A screen of crystals that contain sodium for a target Debye temperature

We searched 8 crystals that contain sodium for a Debye temperature of 505.38 K (within 20.00 K). The Debye temperature of each candidate was computed in turn with MACE-MPA-0 in MACE 0.3.16. Earlier calculations give the mean nearest-neighbour distance for every candidate, as summarised in the following table.

```
candidate,structure,mean nearest-neighbour distance (Å)
NaAgGeS3,P2_1,2.364
NaTaO3,R3c,2.056
Na5Au3O4,I4/mmm,2.197
NaLiCo2O4,P2/m,2.027
BaNaNbSnO6,F-43m,2.198
Na2TiO3,Immm,2.084
NaBi2,cubic Laves,3.498
NaLiNi2O4,P2/m,1.995
```

Earlier work on crystals that contain sodium shows that their mean nearest-neighbour distance and Debye temperature mostly move in opposite directions: a larger mean nearest-neighbour distance tends to mean a lower Debye temperature. This informs our choice.

Calculating NaTaO3 first, we find a Debye temperature of 466.97 K. The result falls short of the target, which points to a smaller mean nearest-neighbour distance. We therefore take NaLiNi2O4 (1.995 Å) and obtain 588.35 K. To bring the result down, we pick a crystal with a larger mean nearest-neighbour distance, namely NaLiCo2O4 (2.027 Å), and obtain 573.76 K. In short, the search comes up empty. Judging by the results so far and the rule we followed, the wanted crystal should have a mean nearest-neighbour distance between 2.027 Å and 2.056 Å, but the candidates not yet computed all lie outside this range. The closest value we obtained was 466.97 K, for NaTaO3.